Looking for a crystal with a chosen ionisation energy among single layers

In this part I wanted to find out which of 12 single layers has an ionisation energy of 8.025 eV, within 0.100 eV. I calculated the ionisation energy for one candidate at a time with PBEsol+D3 in GPAW. All structures were taken from an earlier relaxation with PBE+D3(BJ).

From earlier calculations, I already knew the band gap of each candidate. These values are listed here:

<table>
<tr><th>candidate</th><th>band gap (eV)</th></tr>
<tr><td>GeSn2Se6</td><td>0.47</td></tr>
<tr><td>CdHgBr4</td><td>2.25</td></tr>
<tr><td>AlB3P2N2</td><td>1.58</td></tr>
<tr><td>MgZnCl4</td><td>4.71</td></tr>
<tr><td>GeS2</td><td>1.39</td></tr>
<tr><td>Bi2TeSe2</td><td>1.09</td></tr>
<tr><td>BaSnF4</td><td>4.15</td></tr>
<tr><td>Mg2SnBr6</td><td>2.83</td></tr>
<tr><td>CdCl2</td><td>4.01</td></tr>
<tr><td>SiS2</td><td>3.17</td></tr>
<tr><td>SnPbI4</td><td>2.11</td></tr>
<tr><td>In2PBr</td><td>0.25</td></tr>
</table>

Earlier results for single layers show that those with a larger band gap mostly have a higher ionisation energy. I used this to guide my choice.

For In2PBr, the first candidate, I got an ionisation energy of 5.308 eV. The value was too low. I therefore picked BaSnF4, with a larger band gap of 4.15 eV, and got 5.610 eV. To bring the result up, I went to MgZnCl4, which has a larger band gap (4.71 eV). Its result was 8.056 eV. This crystal matches the target of 8.025 eV within the tolerance, which ended my search.